**Screening the density of crystals that contain niobium**

The candidates are 9 crystals that contain niobium, and the target is a density of 5.5 g/cm³, within 0.2 g/cm³. Calculations with PET-OMAD-S in UPET 0.3.1 treat them one at a time.

The mean atomic mass of each candidate is already known and listed below.

| candidate | mean atomic mass (u) |
|---|---|
| Ti2Nb2C3N (I4/mmm) | 41.45 |
| HfTi2NbSi8 (Pm) | 49.32 |
| NbW2 (CdI2 type) | 153.53 |
| HfTaNb2C2 (P3m1) | 94.88 |
| ScNbGa2 (Pmm2) | 69.33 |
| Sr2NbAlO6 (P4/mmm) | 39.11 |
| Nb2Cr2CN (P4mm) | 52.64 |
| Ti3Nb (Amm2) | 59.13 |
| Ti3NbH8 (Pm-3m) | 20.38 |

Earlier results for crystals that contain niobium show that those with a higher mean atomic mass mostly have a higher density, and this guides the choice of candidates.

NbW2 comes first and gives 15.7 g/cm³. A value that is too high calls for a lower mean atomic mass, so Sr2NbAlO6, whose mean atomic mass is 39.11 u, is calculated next, giving 5.4 g/cm³. This crystal meets the target of 5.5 g/cm³, so the search ends after two runs.